Finding the strain along [11-20] under uniaxial stress at which W3MoSe2S6 (P3m1) reaches a given volume per atom

Consider W3MoSe2S6 (P3m1). Calculations with optB88-vdW in CP2K are used to find the strain along [11-20] under uniaxial stress at which its volume per atom equals 18.83 Å³, to within 0.03 Å³. The setting cannot be varied freely here, because results can be obtained at -1.5, 0, +1.5 and +3 % and at no other values.

Our first run is made at 0 %, and it gives 19.02 Å³. At this stage the value is too high. It is known that stretching a crystal usually gives it more volume, and so the setting -1.5 % should bring the value closer to the target. The run gives 18.85 Å³. This falls within the tolerance, and with it the search ends after two runs in all.